Calculations with PBE+D3(BJ) in VASP were used to determine the pressure at which Cu2WSe2S2 (Fmm2) attains a lattice parameter a of 7.480 Å, within 0.007 Å. Only the settings 0, 2, 4 and 6 GPa are accessible in the present set of runs.

We started at 0 GPa, which gives 7.612 Å. At this stage the result was too high. It is known that pressure usually shortens the lattice parameters, so 2 GPa was chosen next, giving 7.559 Å. That step was correct in direction but too short. At 6 GPa, further on, the result is 7.478 Å. Since this result is within the tolerance, no further runs were needed. In total, the search took three runs.